At what strain along the line at right angles to a shortest lattice vector under uniaxial stress does the maximum zone-centre phonon frequency without LO shift of ZrSe2 (single layer) come to 243 cm⁻¹ (within 1 cm⁻¹)? To find out, we ran PBEsol calculations in GPAW. The available settings are 0, +1.5, +3 and +6 %, and no others can be run.

Our first run is at 0 %, with a result of 257 cm⁻¹. With the first run at one end of the range and its value too high, the remaining choices all lie on one side. Running +1.5 % gives 254 cm⁻¹.

From a straight line through the last two points, the target should be at roughly +7.0 %. At +6 %, the nearest setting, we get 244 cm⁻¹. With that, the result is inside the tolerance and no further runs are needed.